### Finding the biaxial strain in the (10-10) plane that gives a target minimum direct gap for AlInO3 (R3c)

Calculations with r2SCAN in VASP were used to find the biaxial strain in the (10-10) plane at which the minimum direct gap of AlInO3 (R3c) is 2.899 eV, within 0.004 eV. Structures were not relaxed at this level but taken from a PBE relaxation. There are no runs outside -0.5, 0, +0.5 and +1 %, so intermediate settings cannot be checked.

I began at 0 % and got 2.889 eV. The value is below target. To find the direction, a second run at +0.5 % gives 2.857 eV. Wrong direction. Going to the other side, at -0.5 %, gives 2.902 eV. This meets the target within the tolerance. Total: three runs.